## Which biaxial strain in the (001) plane gives Ti3IrSi4 (Pm) the wanted volume per atom?

The question here is at which biaxial strain in the (001) plane the volume per atom of Ti3IrSi4 (Pm) reaches 14.03 Å³, within 0.02 Å³. Calculations with PBEsol in VASP 6.6.1 answer it. One thing to be aware of is that the setting cannot be varied freely. Runs are possible at -1.6, -0.8, 0, +0.8 and +1.6 % and at no other values.

Starting at -0.8 %, the value is 14.06 Å³. The current result is too high, and stretching a crystal usually gives it more volume. Putting those two together, the next setting to try was -1.6 %. It gave 13.98 Å³. No setting hits the target. The results for -1.6 % and -0.8 %, which are neighbours in the range, bracket 14.03 Å³, but neither is within the tolerance. The closer of the two is -0.8 %, at 14.06 Å³. A straight line between them reaches 14.03 Å³ at about -1.10 %.